The task is to find, among 12 films that contain zinc, one with an ionisation energy of 9.97 eV (within 0.20 eV). Candidates are calculated one by one using HISS in the unnamed plane-wave code. The crystal structures were relaxed beforehand with HSE06.

Earlier calculations give the band gap for each candidate:

| candidate | crystal structure | film | band gap (eV) |
|---|---|---|---|
| Ba2ZnAsN(010) | P2_1/m | 6.2 Å | 0.9 |
| Sr2ZnAsP(110) | Cmc2_1 | 8.2 Å | 1.8 |
| ZnSe(11-20) | R3m | 4.0 Å | 3.9 |
| ZnMoO4(110) | P2/c | 10.8 Å | 4.6 |
| ZnSiO3(11-20) | R-3 | 9.5 Å | 5.8 |
| Ba3ZnN2O(110) | P4/mmm | 5.7 Å | 1.6 |
| Zn3Hg2Se5(100) | Imm2 | 6.2 Å | 2.5 |
| TaZn2N3(100) | Cmc2_1 | 14.6 Å | 4.0 |
| Zn2Cd2SeS3(11-20) | R3m | 8.0 Å | 3.2 |
| ZnInAsSe(11-20) | R3m | 16.7 Å | 1.8 |
| Zn2GaNO2(100) | Cmc2_1 | 9.6 Å | 3.7 |
| Mg2ZnCdSe4(100) | I-42m | 11.8 Å | 1.8 |

Earlier results for films that contain zinc show that those with a larger band gap mostly have a higher ionisation energy. We use this to choose the next candidate.

The first candidate is ZnInAsSe(11-20). Its ionisation energy comes out at 5.80 eV. The value falls short, so we pick ZnMoO4(110), with a larger band gap of 4.6 eV. Its result is 9.89 eV. This is the crystal we were looking for, so the search stops here.